### Solving for the pressure at which In2NiCu2Ag (P-6m2) reaches a target density

We seek the pressure at which In2NiCu2Ag (P-6m2) has a density of 8.980 g/cm³, within 0.020 g/cm³. The calculations use PBE in VASP 6.6.1. Only the following settings can be computed: 0, 1.5, 3 and 4.5 GPa.

The first run is at 4.5 GPa. It gives 9.212 g/cm³. The value so far is too high. We know that pressure raises the density. The next setting is therefore 1.5 GPa. It gives 8.970 g/cm³.

This matches the target of 8.980 g/cm³ within the tolerance. The search ends after two runs. Between the runs, the value would be exactly 8.980 g/cm³ near 1.62 GPa.